# AlP (zinc blende): finding the biaxial strain in the (001) plane for a given minimum direct gap

Question: at which biaxial strain in the (001) plane does the minimum direct gap of AlP (zinc blende) reach 4.285 eV, within 0.030 eV? Calculations with G0W0@PBE in VASP answer it. The geometries come from an earlier relaxation with PBEsol. Runs can be made only at -1.5, 0, +1.5 and +3 %. Settings in between cannot be run.

At 0 %, the first run gives 4.197 eV. This is too low. One run does not show the direction. A second run at +1.5 % gives 3.973 eV. The last change made things worse. Going the other way, the run at −1.5 % gives 4.271 eV. The tolerance is met. The search stops here.